## How to search crystals of three elements for a target effective hole mass

The task is to pick, from 11 crystals of three elements, a crystal whose effective hole mass is 1.0 mₑ, give or take 0.1 mₑ. Each candidate is calculated in turn with r2SCAN, using the unnamed plane-wave code.

The following table gives one value per candidate: its band gap, as found in earlier calculations.

| candidate | structure | band gap (eV) |
|---|---|---|
| Sc3Al2N5 | I4/mmm | 0.7 |
| TiSiS4 | I4_1/amd | 1.0 |
| W3MoS12 | P4 | 1.1 |
| B2PN | P3m1 | 0.6 |
| CeZr3O8 | Pm-3m | 2.4 |
| ZrTi3O8 | P2 | 3.2 |
| ZrTiO4 | P4/mmm | 1.7 |
| LiBiO3 | R-3 | 1.7 |
| Si4SnC5 | R3m | 1.4 |
| Sc4InN5 | C2/m | 1.1 |
| YInO3 | R3c | 3.3 |

Among crystals of three elements, a larger band gap mostly goes together with a larger effective hole mass, as earlier results show. This gives us a useful hint for choosing the next candidate. To begin, we calculate LiBiO3 and obtain an effective hole mass of 2.8 mₑ. To bring the value down, a crystal with a smaller band gap is needed. B2PN, with a band gap of 0.6 eV, gives 0.3 mₑ. The last two results define a straight line, and that line meets the target at a band gap of about 0.9 eV. Of the remaining candidates, TiSiS4, with 1.0 eV, is the best match. It gives 1.0 mₑ. Because this result is within the tolerance, this crystal is the one we were looking for.